The aim was to find, among 12 crystals that contain zinc, one whose effective hole mass is 0.249 mₑ to within 0.050 mₑ. I used GLLB-SC in GPAW 26.7.0 and calculated one candidate at a time. For the structures I relied on a prior relaxation with r2SCAN. For each candidate, the minimum direct gap is already known from earlier calculations. I collect these values in the following table.

| candidate | structure | minimum direct gap (eV) |
|---|---|---|
| ZnCd2WN4 | Pc | 2.722 |
| BaSrZnP2 | Cmc2_1 | 1.667 |
| Mg3Zn3TeS5 | P3m1 | 1.224 |
| Zn3Se2S | Cmc2_1 | 2.776 |
| Mg3Zn2Pb3S8 | C2/m | 2.263 |
| ZnCd2HgS4 | Pm | 1.782 |
| ZnSe | P3m1 | 2.298 |
| ZnCd3Te2Se2 | Amm2 | 1.071 |
| TiZnN2 | P3m1 | 2.557 |
| V2ZnO6 | C2/m | 3.622 |
| Zn8Se3S5 | P3m1 | 2.597 |
| CaZn3O4 | I-42m | 3.456 |

For crystals that contain zinc, earlier results indicate that a larger minimum direct gap mostly goes with a larger effective hole mass, and I chose the candidates with this in mind.

1. For the first candidate, ZnCd2HgS4, the effective hole mass is 0.411 mₑ.
2. The result lies above the target, so the next candidate was BaSrZnP2, with a smaller minimum direct gap of 1.667 eV. Its result is 0.404 mₑ.
3. Too high, so I looked for a smaller minimum direct gap and took Mg3Zn3TeS5 (1.224 eV). The result is 0.329 mₑ.
4. Since the result is too high, the next candidate has a smaller minimum direct gap. I chose ZnCd3Te2Se2 (1.071 eV), which gives 0.205 mₑ.

I stopped at ZnCd3Te2Se2, which gives 0.205 mₑ and so meets the target.